### Finding a target maximum atomic spin moment among films that contain tellurium

Among 10 films that contain tellurium, one with a maximum atomic spin moment of 3.548 μB ± 0.100 μB is to be found. PBE calculations in GPAW are made for one candidate at a time. From earlier calculations, the following values of mean nearest-neighbour distance are available for the candidates:

```
candidate,crystal structure,film,mean nearest-neighbour distance (Å)
LaCeTeO2(100),I4mm,4.1 Å,2.44
MnFeTe2(10-10),P-3m1,7.2 Å,2.57
Fe2TeSe(11-20),P-6m2,6.0 Å,2.35
CrFeTe2(010),Imm2,17.1 Å,2.63
Mn3P2Te(001),–,"9 Å, Te at the surface",2.34
MnCdTe2(100),Pmn2_1,6.9 Å,2.72
MnTe(11-20),NiAs type,6.3 Å,2.70
CrTe(11-20),NiAs type,6.2 Å,2.75
CrGeTe2(100),Pnnm,6.8 Å,2.74
Ce2TeO2(101),I4/mmm,3.9 Å,2.40
```

Among films that contain tellurium, a larger mean nearest-neighbour distance has mostly been found together with a larger maximum atomic spin moment in earlier results. The choice of the next candidate was guided by this.

CrGeTe2(100) is calculated first, and its maximum atomic spin moment comes out as 3.356 μB. The value lies below the target, and a candidate with a larger mean nearest-neighbour distance is taken: CrTe(11-20) (2.75 Å), which gives 3.488 μB. With this, the sought crystal is found, and no further candidates were calculated.